## Targeting a given gap between filled and empty levels within point defects in crystals that contain silicon

Among 8 point defects in crystals that contain silicon, a crystal with a gap between filled and empty levels of 2.3 eV, within 0.2 eV, was sought. The gap between filled and empty levels was calculated for one candidate at a time with r2SCAN+SOC in the unnamed code. The candidates and their distances to the site's neighbours, as obtained in earlier calculations, are as follows.

| candidate | crystal structure | defect | mean distance to neighbours (Å) |
|---|---|---|---|
| SiC | R3m | Bi-doped, cell of 40 atoms | 2.16 |
| WSi2 | P6_222 | 5.56% S | 2.64 |
| CaLi2SiO4 | I-42m | Ge-doped, cell of 32 atoms | 1.75 |
| SiO2 | P3_221 | Se-doped, cell of 27 atoms | 2.24 |
| Ba3SiO5 | I4/mcm | S-doped, cell of 36 atoms | 2.10 |
| Zn2Si2As3P | C2 | S-doped, cell of 32 atoms | 2.41 |
| BeAg2SiS4 | I-4 | Ge-doped, cell of 40 atoms | 2.23 |
| In2Si2O7 | C2/m | Sb-doped, cell of 55 atoms | 2.28 |

Earlier results for point defects in crystals that contain silicon show that those with a larger distance to the site's neighbours mostly have a smaller gap between filled and empty levels. This trend guided the choice of candidates.

The first candidate is Se-doped SiO2, with a gap between filled and empty levels of 4.7 eV.

The value lies above the target. S-doped Zn2Si2As3P, whose distance to the site's neighbours is larger at 2.41 Å, was calculated next and gives 0.0 eV.

From a straight line through the previous two results, the target corresponds to a distance to the site's neighbours of about 2.33 Å. Sb-doped In2Si2O7, at 2.28 Å, is nearest among those left. Its result is 2.5 eV.

The result matches the target of 2.3 eV within the tolerance, so this is the crystal sought.